Screening crystals that contain gallium by band gap

Which of 13 crystals that contain gallium has a band gap of 1.00 eV, within 0.10 eV? Band gap is calculated one candidate at a time with PBEsol in the unnamed plane-wave code.

Candidates and their known mean atomic mass:

```json
[
  {"candidate": "AlGa3In2SbAs5", "structure": "Cm", "mean atomic mass (u)": 80.18},
  {"candidate": "Al2GaB2P5", "structure": "R3m", "mean atomic mass (u)": 30.02},
  {"candidate": "Al5GaAs3P3", "structure": "P3m1", "mean atomic mass (u)": 43.53},
  {"candidate": "Ga2Tl2Te3Se", "structure": "Fmm2", "mean atomic mass (u)": 126.25},
  {"candidate": "Sc2AlGaO6", "structure": "P-6m2", "mean atomic mass (u)": 28.26},
  {"candidate": "Ga5InN6", "structure": "Cm", "mean atomic mass (u)": 45.62},
  {"candidate": "La2GaFeO6", "structure": "P4/mmm", "mean atomic mass (u)": 49.94},
  {"candidate": "ScGa2BN4", "structure": "Cm", "mean atomic mass (u)": 31.41},
  {"candidate": "ScGaO3", "structure": "R3", "mean atomic mass (u)": 32.54},
  {"candidate": "Y2ScGaN4", "structure": "Pm", "mean atomic mass (u)": 43.56},
  {"candidate": "Ga6SbAs2P3", "structure": "Cm", "mean atomic mass (u)": 65.24},
  {"candidate": "Al3GaIn5Sb3As6", "structure": "P31m", "mean atomic mass (u)": 85.53},
  {"candidate": "AlGaInP3", "structure": "P6_3mc", "mean atomic mass (u)": 50.74}
]
```

Among crystals that contain gallium, a higher mean atomic mass has mostly gone with a smaller band gap in earlier results. The choice follows this.

1. Beginning with AlGa3In2SbAs5, the result is 0.00 eV.
2. The result is too low, so AlGaInP3 follows, its mean atomic mass lower at 50.74 u. Result 1.01 eV.

This crystal lies within tolerance of the target, and the search is complete.